## Finding the strain along [001] under uniaxial stress that gives In2AuSn2 (C2/c) a chosen volume per atom

I want to find the strain along [001] under uniaxial stress at which In2AuSn2 (C2/c) has a volume per atom of 26.15 Å³, within 0.01 Å³. For this I use PET-OMat-S in UPET 0.3.1. My calculations are limited to the following settings: 0, +1.2, +2.4 and +3.6 %.

My first calculation is at 0 %. It gives 25.90 Å³.

The value so far is too low. Since stretching a crystal usually gives it more volume, I move to +2.4 %, which gives 26.05 Å³.

A straight line through the last two runs reaches the target at about +4.0 %. The nearest setting available is +3.6 %, which gives 26.14 Å³.

This is close enough to the target of 26.15 Å³, and the search ends after three runs.

For reference, here are all of these runs in the order I carried them out.

```
strain (%),volume per atom (Å³)
0,25.90
2.4,26.05
3.6,26.14
```